## Matching a wanted in-plane stress in Si7Sn (P-43m) by changing the biaxial strain in the (001) plane

For Si7Sn (P-43m), I look for the biaxial strain in the (001) plane at which the in-plane stress comes to 1.146 GPa, within 0.100 GPa, using GFN1-xTB in tblite 0.8.0. I can run the calculations at -1, -0.5, +0.5 and +1 % and at no other settings.

I start at +0.5 % and get 0.587 GPa. The value so far is too low. Since more stretching needs more tensile stress, I move to +1 %, which gives 1.163 GPa. That result is close enough to 1.146 GPa, and the search ends after two runs.